# Search over biaxial strain in the (0001) plane for a target mean nearest-neighbour distance of AlN (wurtzite)

Task: find the biaxial strain in the (0001) plane at which AlN (wurtzite) has a mean nearest-neighbour distance of 1.8921 Å ± 0.0010 Å, using PBEsol in the unnamed plane-wave code. Runs can be done only at 0, +1.2, +2.4 and +3.6 %.

We start at +2.4 % and obtain 1.9102 Å. The value so far is too high. Since stretching a crystal usually moves its atoms apart, the next setting is +1.2 %, which gives 1.9053 Å. The change helped but was not enough. At 0 %, further along, the result is 1.8915 Å. That meets the target 1.8921 Å within the tolerance. Search complete after three runs. By interpolation, the setting for exactly 1.8921 Å is about +0.05 %.